**Screening crystals of two elements for a target minimum direct gap**

Which of 12 crystals of two elements has a minimum direct gap of 5.69 eV, within 0.20 eV, is determined by calculating the minimum direct gap of one candidate at a time with WC in GPAW. Structural relaxation preceded the calculations and was carried out with PBEsol.

Known values of the mean atomic mass are available for all candidates and are given in the following table.

| candidate | structure | mean atomic mass (u) |
|---|---|---|
| Zn3P2 | P4_2/nmc | 51.62 |
| ZrO2 | Pca2_1 | 41.07 |
| SiO2 | P4_12_12 | 20.03 |
| ZrO2 | fluorite | 41.07 |
| CdS | zinc blende | 72.23 |
| SiO2 | fluorite | 20.03 |
| SiGe | zinc blende | 50.36 |
| BP | zinc blende | 20.89 |
| Nb2O5 | Pmmn | 37.97 |
| SnO2 | Fddd | 50.24 |
| SiC | P3m1 | 20.05 |
| SiO2 | C222_1 | 20.03 |

Within crystals of two elements, earlier results associate a higher mean atomic mass mostly with a smaller minimum direct gap, which guides the choice.

The search begins with BP, which gives 3.46 eV. This is below the target, so a crystal with a lower mean atomic mass is taken next: SiO2 (P4_12_12), with a mean atomic mass of 20.03 u. It gives 5.71 eV. With this result the target of 5.69 eV is met within the tolerance, and the search among the crystals ends here.